## Finding the pressure at which BN (P6_3/mmc) reaches a target density

To determine at which pressure the density of BN (P6_3/mmc) comes to 2.68 g/cm³ (within 0.02 g/cm³), we performed a series of GFN1-xTB calculations with tblite. Runs can be carried out only at 0, 1.5, 3 and 6 GPa, with no intermediate settings.

We began at 0 GPa, which yields 2.24 g/cm³.

With the current value too low, the choice of the next setting follows from the fact that pressure raises the density. Accordingly, 1.5 GPa is calculated next and yields 2.44 g/cm³.

According to a linear estimate from the last two runs, the target is reached at about 3.3 GPa. At 3 GPa, the closest available setting, we find 2.54 g/cm³.

From a straight line through the last two points, the target should lie at roughly 5.1 GPa. The run at 6 GPa, the nearest setting available, yields 2.68 g/cm³.

This value is within the tolerance, so the search ends after four runs.